PBE+D3(BJ) calculations in VASP are used to find at which strain along [100] under uniaxial stress the band gap of Mo4Se7S (Pm) equals 0.690 eV, within 0.004 eV. Calculations can be carried out only at the following settings: -2.4, -1.2, 0, +1.2 and +2.4 %.

A first run at −1.2 % yields 0.733 eV. A second run at +1.2 % is needed, as the value is too high and one point does not show the direction. It gives 0.690 eV. The search is complete, since this value is within the tolerance.